## Setting the biaxial strain in the (0001) plane to reach a wanted in-plane stress for ZrHf2SeS5 (P3m1)

The task: find the biaxial strain in the (0001) plane at which ZrHf2SeS5 (P3m1) has an in-plane stress of -1.3 GPa, give or take 0.3 GPa. Each trial is a MACE-MPA-0+D3(BJ) calculation run in MACE 0.3.16. Only the settings -1.5, -0.75, +0.75 and +1.5 % are open to us, so we work with these.

At -1.5 %, the first calculation gives -2.7 GPa. The value so far is too low. Since more stretching needs more tensile stress, the next setting should be +0.75 %. It gives 1.2 GPa.

A straight line through the last two runs reaches the target at about -0.69 %. The nearest available setting is -0.75 %, and it gives -1.3 GPa. That is within the tolerance of the target, so no further runs are needed.

Here is the complete list of runs, in the order in which they were done.

| strain (%) | in-plane stress (GPa) |
|---|---|
| -1.5 | -2.7 |
| 0.75 | 1.2 |
| -0.75 | -1.3 |